Question: at which pressure does the volume per atom of Mg2TiO4 (spinel) reach 10.19 Å³, within 0.03 Å³? Calculations with PBE in VASP 6.6.1 are used to answer it. The available settings are restricted to 0, 2.5, 5, 7.5 and 10 GPa.

The search starts at 0 GPa, which gives 10.80 Å³. 2.5 GPa is chosen next because the value so far is too high and pressure lowers the volume per atom. It gives 10.63 Å³. By a linear estimate through the last two points, the target lies at about 9.0 GPa. The next run uses 10 GPa and yields 10.19 Å³. With this result inside the tolerance of the target, the search is complete.

The table that follows summarizes every run, in the order in which it was made.

```
pressure (GPa)	volume per atom (Å³)
0	10.80
2.5	10.63
10	10.19
```